Which of the crystals that contain aluminium has the desired minimum direct gap?

Which of 13 crystals that contain aluminium has a minimum direct gap of 3.272 eV, within 0.100 eV? The minimum direct gap is calculated with PBE in GPAW 26.7.0, one candidate at a time. Each candidate's volume per atom is known from earlier work of this kind and is shown in the following table.

```
candidate          volume per atom (Å³)
RbAlH4 (I-4m2)                     18.0
AlP (R-3m)                         21.5
Y3Al2BN6 (P3m1)                    13.8
Sc2AlN3 (P-3m1)                    10.5
Al2InP3 (Cmc2_1)                   22.5
BaAlSiH (P3m1)                     21.3
Al2GaSbAs2 (Cm)                    25.7
AlGa5P6 (P3m1)                     21.2
LiAlO2 (R-3m)                       8.4
YAlO3 (C2/m)                       12.1
AlB2N3 (Imm2)                       7.4
HfAl2CdO6 (P-3m1)                  11.6
AlGaCu2O4 (P-3m1)                  11.0
```

Earlier results for crystals that contain aluminium show that those with a larger volume per atom mostly have a smaller minimum direct gap, and this guides the choice among the candidates. The first candidate is HfAl2CdO6, whose minimum direct gap comes out as 1.759 eV. The result falls short of the target, and the search turns to a smaller volume per atom. The choice is AlB2N3, at 7.4 Å³, which yields 3.258 eV. This crystal fulfils the requirement, and no further candidates need to be examined.